Which of 12 crystals that contain tin has a maximum zone-centre phonon frequency without LO shift of 354.05 cm⁻¹, within 30.00 cm⁻¹? Maximum zone-centre phonon frequency without LO shift is calculated for one candidate at a time with PBEsol in the unnamed plane-wave code. The candidates and their known mean atomic mass:

| candidate | mean atomic mass (u) |
|---|---|
| SnSiO4 (P2) | 35 |
| In2Ni2SnSb (P-4m2) | 98 |
| Pt7Sn (Fm-3m) | 186 |
| AgAu2Sn3 (R-3c) | 143 |
| Cs2SnI6 (Fm-3m) | 127 |
| BaCaSn2O6 (Pm) | 51 |
| MoSnO4 (Cmmm) | 46 |
| SrCdSn2P4 (I-4) | 70 |
| MgAg2SnS4 (I-42m) | 61 |
| Sr2ZrSnO6 (Fm-3m) | 48 |
| Ag2HgSnTe3S (Cc) | 119 |
| InAu2SnSb (P3m1) | 150 |

Trend used for selection, valid for crystals that contain tin: a higher mean atomic mass usually goes with a lower maximum zone-centre phonon frequency without LO shift, according to earlier results.

First calculated: BaCaSn2O6, with a maximum zone-centre phonon frequency without LO shift of 759.29 cm⁻¹. Since the value is above the target, Ag2HgSnTe3S is chosen for its higher mean atomic mass (119 u). Result: 282.07 cm⁻¹. Fitting a straight line to the last two points gives a mean atomic mass of about 109 u. In2Ni2SnSb, at 98 u, is the nearest match left. It yields 191.04 cm⁻¹. In2Ni2SnSb does not follow the rule of thumb: its result lies further from the target. Mean atomic mass alone does not determine the outcome. Since the value is below the target, SrCdSn2P4 is chosen for its lower mean atomic mass (70 u). Result: 342.96 cm⁻¹. This is the crystal being searched for, and the search ends.